Searching films that contain tantalum for a wanted density of states near the Fermi level

The question is which of 11 films that contain tantalum has a density of states near the Fermi level of 0.28 states/eV per atom, to within 0.03 states/eV per atom. To answer it, we calculate the density of states near the Fermi level candidate by candidate, using PBEsol in VASP.

Here is the mean nearest-neighbour distance for each candidate, as found in earlier calculations:

| candidate | crystal structure | film | mean nearest-neighbour distance (Å) |
|---|---|---|---|
| TaPtSi2(100) | Pmn2_1 | 5.2 Å | 2.450 |
| Ta2W(100) | Fmmm | 6.4 Å | 2.626 |
| MgTa2ZnN4(110) | – | 9 Å, Zn at the surface | 2.111 |
| Ta2WAsN2(10-10) | – | 9 Å, As at the surface | 2.152 |
| TaMoN2(10-10) | P-3m1 | 7.5 Å | 2.124 |
| YTaSi2(010) | Pmc2_1 | 10.6 Å | 2.566 |
| MgTaN2(110) | – | 9 Å, Mg at the surface | 2.110 |
| TaSnS2(11-20) | P6_3/mmc | 8.2 Å | 2.501 |
| TaW(100) | C2/m | 11.2 Å | 2.689 |
| TaAlCuIr(110) | – | 8 Å, Ta at the surface | 2.558 |
| TiTaAl2(110) | Pmmm | 6.9 Å | 2.735 |

To choose well, we use what earlier results show for films that contain tantalum, namely that a larger mean nearest-neighbour distance mostly comes with a higher density of states near the Fermi level. Our first candidate, TaMoN2(10-10), gives 0.42 states/eV per atom. We are above the target, which points to a smaller mean nearest-neighbour distance. The next candidate is MgTaN2(110), with a mean nearest-neighbour distance of 2.110 Å, and it gives 0.17 states/eV per atom. To bring the value up, we go to a crystal with a larger mean nearest-neighbour distance: MgTa2ZnN4(110), at 2.111 Å. This gives 0.18 states/eV per atom. Here the search comes to an end without a hit. To see why, look at the range: based on what we have computed and the rule behind the search, the mean nearest-neighbour distance should sit between 2.111 Å and 2.124 Å. Every candidate still left lies outside it. Of the crystals we did compute, MgTa2ZnN4(110) came closest, with 0.18 states/eV per atom.